## Search over share of Ga replaced by Cd for a target distance to the site's neighbours of Al2Ga4AsP5 (Pmm2)

Calculations with r2SCAN in the unnamed plane-wave code are used to find the share of Ga replaced by Cd at which the distance to the site's neighbours of Al2Ga4AsP5 (Pmm2) comes to 2.5706 Å, within 0.0100 Å. The choice of setting is confined to 0, 6.25, 12.5 and 25 %, as runs cannot be performed anywhere else.

A first run was made at 12.5 %, giving 2.5302 Å. This value is too low, and from a single run the direction of the correction cannot be told, so a second run was made at 25 %. It gave 2.5683 Å. As the target is reached within the tolerance, the search is stopped. Two runs were made in all.